This report covers a search among 8 crystals that contain vanadium for a Fermi velocity of 3.36 ×10⁵ m/s within 0.03 ×10⁵ m/s. Each candidate is calculated separately with vdW-DF-cx in SIESTA 5.4.2. The crystal structures were relaxed with PBE beforehand.

Values of mean atomic mass, available for all candidates, are given in the following table.

```
candidate  structure  mean atomic mass (u)
NbVAsP          Imm2                  62.4
NbVN2           P3m1                  43.0
HfVN2          P-6m2                  64.4
TaVAsP          Imm2                  84.4
V2H             C2/m                  34.3
HfVAsP          Imm2                  83.8
VSiGe           I4mm                  50.6
ScNbVMo           Pm                  71.2
```

In earlier results for crystals that contain vanadium, mean atomic masses and Fermi velocities mostly moved in opposite directions: a higher mean atomic mass, a lower Fermi velocity. This trend guides the selection here.

The search begins with TaVAsP, for which the result is 2.62 ×10⁵ m/s. Too low. Moving to a lower mean atomic mass, ScNbVMo (71.2 u) is calculated and yields 2.84 ×10⁵ m/s. A straight line through the two latest points meets the target near a mean atomic mass of 40.0 u, so NbVN2 (43.0 u) is chosen. Result: 2.67 ×10⁵ m/s. The value for NbVN2 went the wrong way, which shows that mean atomic mass is not all that counts. The search proceeds. Since the result is below target, V2H is chosen for its lower mean atomic mass of 34.3 u. It gives 3.38 ×10⁵ m/s. The search ends here with this crystal. Total: four runs.